### Screening crystals of space group I4/mmm that contain germanium for a specified linear thermal expansion coefficient at 300 K

Out of 9 crystals of space group I4/mmm that contain germanium, the search looks for one with a linear thermal expansion coefficient at 300 K of 10.53 ×10⁻⁶/K ± 0.40 ×10⁻⁶/K. Each candidate is calculated in turn with PET-OMAD-S in UPET.

Values of bulk modulus from earlier calculations are available for all candidates and are shown here.

```
candidate	bulk modulus (GPa)
SrCd2Ge2	50
CaNi2Ge2	93
CaPd2Ge2	92
CaCo2Ge2	105
MoGe2	169
YRu2Ge2	136
CaRh2Ge2	109
CaRu2Ge2	109
SrAg2Ge2	67
```

Earlier results for crystals of space group I4/mmm that contain germanium show that those with a higher bulk modulus mostly have a smaller linear thermal expansion coefficient at 300 K. This guides the choice of the next candidate.

SrCd2Ge2 is taken first. Its linear thermal expansion coefficient at 300 K comes out as 20.88 ×10⁻⁶/K.

As the result exceeds the target, the next candidate should have a higher bulk modulus. CaRh2Ge2, with 109 GPa, yields 10.72 ×10⁻⁶/K.

As the result falls within the tolerance, this crystal is the one the search was for.